For TiAl (P4/mmm), the goal is a density of 3.916 g/cm³, with a tolerance of 0.008 g/cm³. The setting to vary is the biaxial strain in the (001) plane, and each run is a PET-MAD-S 1.6 calculation in UPET. The available runs cover -1.5, 0, +1.5 and +3 % and nothing in between.

The search opens at 0 %, where the result is 3.861 g/cm³. So far the result is too low, and stretching a crystal usually lowers its density. That points the search toward −1.5 %, where the value becomes 3.915 g/cm³. The run at −1.5 % gives 3.915 g/cm³, close enough to 3.916 g/cm³, and the search ends after two runs.